**Finding the biaxial strain in the (11-20) plane that gives CaIn2 (P6_3/mmc) a chosen density**

Our task is to find the biaxial strain in the (11-20) plane at which CaIn2 (P6_3/mmc) has a density of 5.589 g/cm³, within 0.020 g/cm³. Calculations with PBEsol, run in VASP, will answer it. The choice is restricted to 0, +1.5, +3 and +4.5 %, since these are the only settings at which a run can be made.

The search opens with a run at +4.5 %, which gives 5.362 g/cm³. So far the value is too low. Physics gives a clear hint here: stretching a crystal usually lowers its density. Following that hint, we move to +3 % and obtain 5.471 g/cm³. A linear estimate from the last two runs puts the target near +1.4 %. The nearest setting we can use is +1.5 %, and it gives 5.582 g/cm³. This result lies within the tolerance, which completes the search.